The question for GaS (single layer) is at which share of S replaced by Te its mean nearest-neighbour distance reaches 2.3898 Å, within 0.0100 Å. We answer it with PET-OMat-S calculations in UPET 0.3.1. Runs exist for 0, 16.7, 66.7, 83.3 and 100 % and for no other settings, so the question has to be answered on this grid.

We start at 66.7 % and obtain 2.4849 Å. Too high, then. To learn which way to go, a second run is made at 83.3 %, and it gives 2.5430 Å.

From a straight line through the two latest points, the target should lie near 40 %. The closest setting available, 16.7 %, yields 2.3944 Å. This result is close enough to the target of 2.3898 Å, and the search stops after three runs.